At which share of Te replaced by S does the lattice parameter c of Bi2Sb2Te3Se3 (Cm) come to 7.25 Å? The tolerance is 0.01 Å. Runs are done with PBE+D3(BJ) in VASP 6.6.1. The choice is limited to 0, 33.3, 66.7 and 100 %. Runs at other settings are not possible.

Run 1, at 33.3 %: 7.17 Å. Below target. With one point the trend is unknown, so 100 % is tried next. Result: 6.96 Å.

Drawing a straight line through the two latest runs points to about 8 %. So the next run is at 0 %, which gives 7.25 Å. This lies within the tolerance. The search ends.